Finding the pressure that gives In2SbP (P3m1) the lattice parameter c we want

Which pressure gives In2SbP (P3m1) a lattice parameter c of 7.09 Å, to within 0.01 Å? We find out by calculating with LDA in GPAW. We can only run calculations at 0, 1, 2, 3 and 4 GPa, so those are the settings we have to work with.

Running first at 2 GPa, we get 7.06 Å. Right now we are too low. Here the physics helps: pressure usually shortens the lattice parameters. That points us to 0 GPa, which gives 7.13 Å.

If we draw a straight line through the last two points, it reaches the target near 1.1 GPa. We run the closest available setting, 1 GPa, and get 7.09 Å. We now hit 7.09 Å within the tolerance, which finishes the search after three runs.